We want to find the pressure at which Rb2KNb3O9 (P3m1) has a reflectance at 589 nm of 13.19 %, to within 0.07 %. The calculations use HSE06 in VASP. In this set of calculations, runs are possible at 0, 3, 6 and 12 GPa and nowhere in between.

Starting at 12 GPa, we obtain 14.14 %.

We started at the edge of the range and landed too high. From here the search can only go one way, so we try 3 GPa. This gives 13.16 %. That is within the tolerance, so the search ends here after two runs.